The question is at which strain along [11-20] under uniaxial stress the density of GaInN2 (P3m1) reaches 6.33 g/cm³, within 0.01 g/cm³. Calculations with MACE-MPA-0 in MACE 0.3.16 answer it. Calculations are available only at 0, +1, +2 and +3 %.

We begin with a run at 0 %. This gives 6.36 g/cm³. At this point the value is too high. The relevant fact is that stretching a crystal usually lowers its density. This points to +1 % as the next setting. The run gives 6.33 g/cm³. The result lies within the tolerance. The search took two runs in total.